**The transverse strain of In3AsP2 (Cc) as a function of strain along [001] under uniaxial stress: search for the target value**

For In3AsP2 (Cc), the strain along [001] under uniaxial stress giving a transverse strain of 0.14 % within 0.03 % is located with PET-OMat-S+D3(BJ) calculations in UPET 0.3.1. Runs are restricted to -1, -0.5, +0.5 and +1 %, and no other settings can be used.

A first run is made at +1 %, giving −0.27 %.
It is known that a crystal that is stretched in one direction usually shrinks across it. With the current value too low, +0.5 % was therefore chosen next, and −0.13 % was obtained.
A straight line through the last two runs reaches the target at about −0.46 %. The nearest available setting is −0.5 %, which gives 0.15 %.
The target of 0.14 % is thus met within the tolerance, and the search is concluded after three runs.